## A search of crystals that contain zinc for a given effective electron mass

Problem: find one of 8 crystals that contain zinc with an effective electron mass of 0.15 mₑ, allowing 0.03 mₑ. Calculations use PBE in CP2K, one candidate at a time. The minimum direct gap of each candidate is known from earlier calculations and is listed below.

```
candidate             minimum direct gap (eV)
CdZnS2 (P-4m2)                           1.31
ZrZnO3 (R3c)                             3.57
LiZnP (half-Heusler)                     1.45
HfZnP2 (R3m)                             1.57
ZnCdSeS (Cm)                             0.96
Sc2ZnO4 (R3m)                            2.94
MgZn2Ge3O6 (P3m1)                        0.51
Zn4TeS3 (Cm)                             0.74
```

In earlier results for crystals that contain zinc, crystals with a larger minimum direct gap mostly have a larger effective electron mass. This rule, which applies to crystals that contain zinc, directs the search. The first run concerns LiZnP and gives 0.32 mₑ. The result exceeds the target. We therefore choose Zn4TeS3, whose minimum direct gap is smaller (0.74 eV), and obtain 0.14 mₑ. The condition is satisfied, and the search is complete after two runs.